### Looking through crystals that contain oxygen for the right volume per atom

Here is the search for a volume per atom of 10.6 Å³, within 0.1 Å³, among 12 crystals that contain oxygen. Each candidate was calculated in turn with RPBE in SIESTA 5.4.2. The table gives the mean atomic mass, known beforehand, for each candidate.

| candidate | mean atomic mass (u) |
|---|---|
| TiVO4 (Cmmm) | 27.13 |
| Mg3ZnO4 (P4/mmm) | 25.29 |
| Li2PdO2 (Immm) | 30.46 |
| ZrGeO3 (cubic perovskite) | 42.37 |
| ScGaO3 (R3m) | 32.54 |
| SrSnO3 (I4/mcm) | 50.87 |
| LaAl2BiO6 (R32) | 49.78 |
| Hf3TiO8 (Cmmm) | 59.28 |
| BaIrO3 (cubic perovskite) | 75.51 |
| LaSc2AlO6 (R3) | 35.18 |
| ZrHfO4 (P2_12_12) | 55.62 |
| TiGe3O8 (Cmmm) | 32.81 |

The guide here was a trend from earlier results for crystals that contain oxygen, in which a higher mean atomic mass mostly comes with a larger volume per atom. I started with ZrGeO3, which gave 14.4 Å³. Too high, so I picked Mg3ZnO4, whose mean atomic mass of 25.29 u is lower. Its result was 10.2 Å³. Drawing a straight line through the last two points suggests a mean atomic mass of roughly 26.92 u. The closest remaining candidate is TiVO4, at 27.13 u, which gave 10.6 Å³. Since this is within the tolerance, this crystal is the answer, found after three runs.